We want the volume per atom of InN (wurtzite) to be 15.828 Å³, within 0.050 Å³. The question is which biaxial strain in the (0001) plane gives this. Calculations with PET-MAD-S 1.6 in UPET answer it. The allowed settings are -3, -1.5, 0, +1.5 and +3 %. We cannot run a calculation at any other setting.

First, a run at 0 %. This gives 15.545 Å³.

We have a value that is too low. It is known that stretching a crystal usually gives it more volume. This points to +1.5 % as the next setting. That run gives 15.815 Å³. The result lies within the tolerance. We are done after two runs.